Using the unnamed code with r2SCAN+D3(BJ), I went through 10 crystals that contain scandium one at a time to find one with a density of states near the Fermi level of 0.45 states/eV per atom, within 0.03 states/eV per atom. From earlier calculations, the volume per atom of each candidate is already known:

| candidate | structure | volume per atom (Å³) |
|---|---|---|
| ScAuO2 | P4/mmm | 14.072 |
| ScC2 | P6/mmm | 8.245 |
| LiSc | P4mm | 21.494 |
| Sc6In2O | Fm-3m | 19.704 |
| Sc2VN3 | P-3m1 | 10.134 |
| ScTaBi2Cl2 | P2/m | 25.179 |
| ScP2 | P6/mmm | 16.236 |
| ScB2 | P6/mmm | 9.916 |
| ScTaSb2Cl2 | P2/m | 23.974 |
| ScB3N4 | Imm2 | 10.560 |

Guide for the choice: in earlier results for crystals that contain scandium, those with a larger volume per atom mostly also have a higher density of states near the Fermi level.

1. First candidate: Sc2VN3. Its density of states near the Fermi level comes out at 0.27 states/eV per atom.
2. The result is below the target, so the next candidate should have a larger volume per atom. ScAuO2 has 14.072 Å³ and comes out at 0.47 states/eV per atom.

So this crystal is the one, and no further candidates need checking.